Using VASP 6.6.1 with r2SCAN, we look for the biaxial strain in the (001) plane at which the density of CsTlCl3 (Fm-3m) comes to 4.439 g/cm³, to within 0.010 g/cm³. At settings other than -3, -2, -1 and 0 %, no runs can be done.

With 0 % as the starting point, the value is 4.240 g/cm³. It is known that stretching a crystal usually lowers its density. With the current value too low, that points to −1 %, and the run there gives 4.307 g/cm³. Drawing a straight line through the last two points puts the target near −3.0 %, so −3 % comes next and gives 4.440 g/cm³. This falls within the tolerance, so the search for 4.439 g/cm³ ends with three runs.

Each run named in the text is listed here, earliest first.

```
strain (%)  density (g/cm³)
0                     4.240
−1                    4.307
−3                    4.440
```